The task is to find a crystal with a formation energy of -0.8003 eV/atom, within 0.0700 eV/atom. There are 9 crystals of space group Cmmm to choose from. We calculate them one by one with LDA in SIESTA 5.4.2. The mean nearest-neighbour distance of every candidate is known from earlier calculations. Here they are.

| candidate | mean nearest-neighbour distance (Å) |
|---|---|
| SiGe2SnO8 | 1.850 |
| TaSeO | 2.204 |
| VSi | 2.448 |
| Ru3O8 | 1.872 |
| HfTiSi2 | 2.611 |
| Ir3O8 | 1.883 |
| TiTaSi2 | 2.543 |
| HfNb3S4O4 | 2.165 |
| Pd2PbO3 | 2.106 |

The mean nearest-neighbour distance helps us here. In earlier results for crystals of space group Cmmm, crystals with a larger mean nearest-neighbour distance mostly also had a higher formation energy. The search begins with Ru3O8, which gives -1.2091 eV/atom. The value is below the target. Next comes Pd2PbO3, whose mean nearest-neighbour distance is larger at 2.106 Å. The result is -0.7114 eV/atom. This is too high. So we pick a crystal with a smaller mean nearest-neighbour distance: Ir3O8, with 1.883 Å. It gives -0.8765 eV/atom. No crystal was found. The wanted mean nearest-neighbour distance lies between 1.883 Å and 2.106 Å, judging by the results and the rule that guided the search. The untried candidates all fall outside this range. The closest was Ir3O8, with -0.8765 eV/atom.